At which biaxial strain in the (001) plane does the mean nearest-neighbour distance of Ge2Sb2Te5 (Cm) reach 2.844 Å, within 0.001 Å? We answer this with PBEsol calculations in VASP. We can run calculations only at -3, -2, -1 and 0 %.

At 0 %, the first calculation yields 2.849 Å.

Because stretching a crystal usually moves its atoms apart, a result that is too high points to -2 % as the next setting. That run gives 2.844 Å.

This lies within the tolerance of the target, so the search ends here.